Finding the biaxial strain in the (11-20) plane that gives SiC (P6_3mc) a chosen mean nearest-neighbour distance

Our target is a mean nearest-neighbour distance of 1.9039 Å for SiC (P6_3mc), with a tolerance of 0.0009 Å. The setting we vary is the biaxial strain in the (11-20) plane, and each run uses r2SCAN in the unnamed plane-wave code. The workflow can run calculations only at 0, +1, +2 and +3 %.

We start at 0 % and obtain 1.8850 Å. The current value is too low. Since stretching a crystal usually moves its atoms apart, the next setting has to lie on the side that corrects this, which is +1 %. It gives 1.8912 Å. From a straight line through the last two points, the target should lie near +3.0 %. The nearest setting we can use is +3 %, and it gives 1.9034 Å. That is close enough to 1.9039 Å to fall within the tolerance, and the search stops after three runs.